### A screen of crystals of the CsCl type that contain silicon by Fermi velocity

To find a crystal with a Fermi velocity of 4.598 ×10⁵ m/s, within 0.300 ×10⁵ m/s, candidates from a set of 11 crystals of the CsCl type that contain silicon are calculated one by one. The calculations use PBE in VASP.

For each candidate, the volume per atom is already known from previous calculations. These values are listed below.

```
candidate,volume per atom (Å³)
InSi,21.31
FeSi,10.51
OsSi,12.98
PtSi,14.58
MoSi,14.14
CrSi,12.00
YSi,22.09
MnSi,10.93
PdSi,14.38
SiPb,24.07
NiSi,11.41
```

For crystals of the CsCl type that contain silicon, the volume per atom and the Fermi velocity have mostly risen together in earlier results. Those with a larger volume per atom tend to have a higher Fermi velocity, and this guides the choice.

PtSi is calculated first, with a result of 9.174 ×10⁵ m/s. Too high, so the next choice is FeSi, whose volume per atom is smaller (10.51 Å³). The result is 2.265 ×10⁵ m/s. By a linear estimate from the last two results, the target corresponds to a volume per atom near 11.88 Å³. The closest remaining candidate is CrSi (12.00 Å³), which yields 3.223 ×10⁵ m/s. A linear estimate from the last two results places the target near a volume per atom of 14.14 Å³. The closest remaining candidate is MoSi, at 14.14 Å³. It gives 4.421 ×10⁵ m/s. The search stops here, since this crystal is the one that was looked for.